**Finding the strain along [001] under uniaxial stress that gives LaMg (CsCl type) the uniaxial stress we want**

You wanted to know at which strain along [001] under uniaxial stress LaMg (CsCl type) has a uniaxial stress of 0.24 GPa, to within 0.05 GPa. I ran PBEsol in VASP 6.6.1 at several settings to find out. The setup allows runs at -2, -1, +1 and +2 %, but not at any other setting.

The first run, at +2 %, gave 0.46 GPa. With the current value too high, and given that more stretching needs more tensile stress, the sensible next step was -1 %. It produced -0.24 GPa.

The last two runs, joined by a straight line, point to roughly +1.1 %. I used +1 %, the closest available, and it gave 0.24 GPa. That was close enough, so the search ended after three runs.